### Selecting from films with (11-20) faces by ionisation energy

Among 8 films with (11-20) faces, we look for an ionisation energy of 4.43 eV, allowing 0.05 eV. Candidates are calculated one after another with rVV10 in Quantum ESPRESSO. Before the calculations, the structures were relaxed using PBEsol. We start from the band gap of the candidates, as found in earlier calculations.

```
candidate        crystal structure    film  band gap (eV)
Al2CS(11-20)                   R3m   6.9 Å          1.160
Cd2SeS(11-20)                 P3m1   8.4 Å          1.591
HgCdTe2(11-20)                 R3m   9.2 Å          0.840
LiCuBrCl(11-20)               P3m1  15.5 Å          1.807
MgSe(11-20)               wurtzite  10.5 Å          2.679
SnPbSeS(11-20)                 R3m  10.5 Å          0.401
Ga2SbAs(11-20)                 R3m   8.3 Å          0.679
B2PN(11-20)                    R3m   8.7 Å          0.310
```

Among films with (11-20) faces, a larger band gap has mostly gone with a higher ionisation energy in earlier results. We use this to pick candidates.

1. The first result, for Al2CS(11-20), is 4.97 eV.
2. To bring the value down, the search moves to a smaller band gap and takes SnPbSeS(11-20) (0.401 eV), which gives 4.44 eV.

This crystal is the one we were looking for, and the search ends here after two runs.